Calculations with LDA, performed in VASP, are used to determine the biaxial strain in the (0001) plane at which Sc2AlInO6 (R3) attains a density of 5.025 g/cm³, within 0.004 g/cm³. Calculations can be carried out only at the following settings: 0, +0.5, +1 and +1.5 %.

The first run, at 0 %, gives 5.079 g/cm³. At this stage the result was too high. It is known that stretching a crystal usually lowers its density. Accordingly, the search moved to +1 %, where the calculated value was 5.025 g/cm³. As this is within the tolerance of the target value, no further runs were made. The search required two runs.